## Maximum zone-centre phonon frequency without LO shift screening across crystals that contain lead

Target: maximum zone-centre phonon frequency without LO shift equal to 102.33 cm⁻¹ within 3.00 cm⁻¹, among 8 crystals that contain lead. Method PBE+D3(BJ), code VASP, one candidate per run. Mean atomic mass is available for all candidates beforehand:

| candidate | structure | mean atomic mass (u) |
|---|---|---|
| CdPbTe2 | R3m | 144 |
| SnPbBr6 | R3 | 101 |
| MnPbI2Cl2 | P2/m | 98 |
| SnPb3I8 | P2/m | 146 |
| PtPb2 | I4/mmm | 203 |
| TiPbBr6 | R3 | 92 |
| SnPbSb2 | R3m | 142 |
| SrPbAsI | Pmm2 | 124 |

For crystals that contain lead, previous results show a trend: higher mean atomic mass, mostly lower maximum zone-centre phonon frequency without LO shift. The choice of candidates follows it. The calculated maximum zone-centre phonon frequency without LO shift of MnPbI2Cl2, the first candidate, is 199.18 cm⁻¹. Above target, so the next candidate has a higher mean atomic mass: PtPb2 at 203 u. It gives 103.73 cm⁻¹. This crystal meets the target within the tolerance. Total: two runs.